The share of Te replaced by Se giving ZnCd3Te4 (Amm2) a density of 5.68 g/cm³ (within 0.01 g/cm³) is sought. Each run uses PBEsol in VASP. Runs are available only at 0, 25, 50, 75 and 100 %.

Run 1, at 100 %: 5.59 g/cm³. Result of the first run is below the target. That run already sat at the limit of the range, so the search can only move one way. 75 % gives 5.66 g/cm³. Still short of the target. Further on at 50 % gives 5.73 g/cm³. The two neighbouring settings 50 % and 75 % bracket the target of 5.68 g/cm³, yet both results are outside the tolerance, so the search stops here. Nearest result: 5.66 g/cm³, for 75 %. Linear estimate of where the target would be reached: 68 %.